**Number of layers as a route to a target band gap in MoSeS (Cm)**

Which number of layers gives MoSeS (Cm) a band gap of 0.744 eV, within 0.040 eV, is determined here by calculations with PBE+D3(BJ) in the unnamed code. Runs could be performed at 1, 2, 3 and 5 layers and at no other settings.

A first calculation at 1 layer gives 1.583 eV.

With the first run placed at the extreme end of the range and its result too high, the search could only move in one direction. 2 layers was therefore tried next, giving 1.087 eV.

Continuing in the same direction to 3 layers gives 0.909 eV, since the last step did not go far enough.

The direction was right, the distance not. At 5 layers, further along, the value is 0.768 eV.

That result is within the tolerance, and no further runs were needed.